## Which of the gallium-doped crystals that contain carbon has the required substitution energy

The problem is to find which of 8 gallium-doped crystals that contain carbon has a substitution energy of 1.4 eV, within 0.1 eV. The substitution energy is calculated with PBE in Quantum ESPRESSO 7.5, for one candidate at a time.

We begin from the values of change in volume per atom found in earlier calculations, which are given for each candidate in the table.

```
candidate,crystal structure,defect,change in volume (%)
Si6GeC,R3,"Ga-doped, cell of 32 atoms",-0.24
SiC,R-3m,"Ga-doped, cell of 28 atoms",0.96
GeSiC2,R3m,"Ga-doped, cell of 28 atoms",0.96
Sn5C3,P-43m,"Ga-doped, cell of 32 atoms",-1.53
Ti4Al2CN,P-3m1,"Ga-doped, cell of 32 atoms",-0.16
SiSnC2,I-42d,"Ga-doped, cell of 32 atoms",-1.36
MgCdC2O6,R-3,"Ga-doped, cell of 40 atoms",1.59
Si2PbC3,Imm2,"Ga-doped, cell of 30 atoms",1.40
```

Since earlier results for gallium-doped crystals that contain carbon show that a larger change in volume per atom mostly accompanies a higher substitution energy, we let the change in volume per atom guide the choice.

We begin with Ga-doped MgCdC2O6, for which the calculation gives 4.7 eV. The result exceeds the target. We therefore turn to Ga-doped Si6GeC, whose change in volume per atom is smaller at -0.24 %, and obtain 0.0 eV. The result falls short of the target. We therefore turn to Ga-doped SiC, whose change in volume per atom is larger at 0.96 %, and obtain 1.4 eV. The value is within the tolerance of the target, and this crystal is the one sought.